**The lattice parameter a of ZnTl2I4 (P2_1) as a function of the share of I replaced by Cl**

Using PBE in GPAW 26.7.0, we seek the share of I replaced by Cl for which the lattice parameter a of ZnTl2I4 (P2_1) comes to 7.184 Å, allowing a tolerance of 0.010 Å. Runs were possible at 0, 50, 75 and 100 % and at no other settings, which limits the question to these points.

We begin at 0 %, which yields 7.980 Å. With the first run at a limit of the range and its value too high, the search could move in one direction only. It turned next to 50 %, and the result was 7.295 Å. The previous step moved toward the target without reaching it, so we continue to 100 %, which yields 7.187 Å. This meets the target of 7.184 Å within the tolerance, and the search stops.